The question is at which strain along [1-100] under uniaxial stress the minimum direct gap of SnSe2 (CdI2 type) reaches 1.73 eV, within 0.03 eV. It is answered by calculations with HSE06@PBE in GPAW. The geometries on which these values rest were obtained by relaxation with PBE+D3(BJ). At settings other than -3, -1.5, 0, +1.5 and +3 %, no runs could be done.

The search begins at 0 %, where the result is 1.46 eV. The value lies below the target. To establish the direction of change, a further run is made at +1.5 %, which yields 1.29 eV.

A linear estimate from the last two results places the target near −2.4 %. The run is made at −3 %, the closest available setting, and yields 1.75 eV. This result is close enough to the target of 1.73 eV, so the search stops here, after three runs in total.